The question is which biaxial strain in the (001) plane gives Ca2MgP2H4O10 (P-1) a band gap of 5.36 eV, within 0.01 eV. Runs at several settings with PBEsol in VASP answer it. For reference, the available settings are -2, -1, 0, +1 and +2 %, and no others.

At 0 %, the first calculation yields 5.53 eV. Since the result is too high and the direction is not yet known, the next run is at +1 %. It yields 5.45 eV. From the last two runs, a linear estimate gives roughly +2.1 %. The next run is at +2 %, the nearest available setting, with a result of 5.36 eV. This falls within the tolerance, so the search is complete.